Target minimum direct gap among crystals that contain niobium

We screen 12 crystals that contain niobium for a minimum direct gap of 2.845 eV, within 0.090 eV, calculating one candidate after another with RPBE in SIESTA 5.4.2. The table lists the formation energy of the candidates, taken from earlier calculations.

\begin{tabular}{lrr}
\hline
candidate & structure & formation energy (eV/atom) \\
\hline
NbGaC2 & P6\_3mc & 0.2469 \\
Ba2LaNbO6 & C2/m & -2.9919 \\
Na2TaNbO6 & P4/mmm & -2.5710 \\
TaNbAg2O6 & R3 & -1.8723 \\
TaNbTl6O8 & Amm2 & -1.6183 \\
Li2TaNbO6 & R3 & -2.5679 \\
K2TaNbO6 & R3m & -2.5287 \\
Ba2NbAlO6 & Fm-3m & -2.8739 \\
Cs2TaNbO6 & P4/mmm & -2.3257 \\
K2TaNbO6 & P4/mmm & -2.5892 \\
Nb2O5 & I4/mmm & -2.4867 \\
TaNbCu2O6 & R3 & -1.8682 \\
\hline
\end{tabular}

In crystals that contain niobium, earlier results link a higher formation energy mostly to a smaller minimum direct gap. This trend guides which candidate comes next.

Na2TaNbO6 comes first and gives 1.892 eV. This is too low, so a crystal with a lower formation energy is next: Ba2LaNbO6, at −2.9919 eV/atom. It gives 3.085 eV. By a straight line through the two latest results, the target lies near a formation energy of −2.9072 eV/atom. Ba2NbAlO6, at −2.8739 eV/atom, is nearest and gives 2.883 eV. This is within tolerance of the target, 2.845 eV, so this crystal is the one sought. The search took three runs.